Among 11 crystals of four elements, a crystal is sought whose formation energy equals -0.776 eV/atom to within 0.100 eV/atom. Candidates are calculated one after the other with r2SCAN+rVV10 in the unnamed code. Prior to the search, the mean atomic mass of each candidate is known. These values are given below.

```
candidate    structure  mean atomic mass (u)
Cr3RuCN3          P3m1                 38.89
Ti2VCN2           P3m1                 31.12
In8TeSe6S         P3m1                 97.00
Mg2ZnCdS4       P4/mmm                 44.33
KLaTi2O6         I-42m                 36.97
GaInSeS          P-6m2                 73.89
Si3Sn2Pb2C3        R3m                 77.21
V3RuCN3           P3m1                 38.49
Ca2ZrTiO6         I4/m                 31.52
Zr2SiGeO8          I-4                 34.26
Ba2SrTi3O9       P-3m1                 43.32
```

Within crystals of four elements, earlier results show a higher formation energy mostly accompanying a higher mean atomic mass, which guides the selection.

For Zr2SiGeO8, the first candidate, the calculated formation energy is -3.148 eV/atom.

Since the value is too low, a candidate with a higher mean atomic mass follows, namely GaInSeS with 73.89 u. The calculation gives -0.683 eV/atom.

Having reached the target after two runs, the search ends with this crystal.